### Finding the pressure that gives Ba2SnO4 (I4/mmm) a chosen lattice parameter c

Calculations with rigid-ion Morse in LAMMPS determine the pressure that brings the lattice parameter c of Ba2SnO4 (I4/mmm) to 13.507 Å within 0.010 Å. Runs are possible only at 0, 1.5, 3 and 4.5 GPa.

At 0 GPa: 13.700 Å. The value so far is too high. Since pressure usually shortens the lattice parameters, the next setting is 1.5 GPa, which gives 13.631 Å. A straight line through the last two results points to about 4.2 GPa. The nearest setting, 4.5 GPa, gives 13.509 Å. The search is complete after three runs, as this result lies within tolerance.